The aim is to identify, among 9 crystals that contain magnesium, one whose minimum direct gap equals 3.37 eV within 0.09 eV. Each candidate is calculated separately in GPAW using PBEsol+D3(BJ). Relaxation of the crystal structures had been carried out beforehand with PBE.

The values of the mean atomic mass, known beforehand for all candidates, are given in the table below.

```
candidate       structure  mean atomic mass (u)
Ba2MgB6O12            R-3                  26.5
Ba3Mg2CdB3O9F3         R3                  38.4
SrMg2As2            P-3m1                  57.2
Mg2Al2O5              P-1                  20.3
MgZnCd2O4              Pm                  47.3
MgAl4SnO8           F-43m                  27.1
MgZnSeS              P3m1                  50.2
MgSiP2             Pna2_1                  28.6
MgI2O6               P2_1                  41.6
```

For crystals that contain magnesium, previous results show a tendency for the minimum direct gap to be smaller where the mean atomic mass is higher. This is used to guide the search.

The initial calculation, for MgZnSeS, returns 1.74 eV. Too low. The search turns to Ba3Mg2CdB3O9F3, whose mean atomic mass of 38.4 u is lower, and finds 3.52 eV. A linear estimate from the two most recent results places the target near a mean atomic mass of 39.4 u. The closest remaining candidate is MgI2O6 (41.6 u), which yields 3.39 eV. With this result inside the tolerance, the crystal sought has been found after three runs.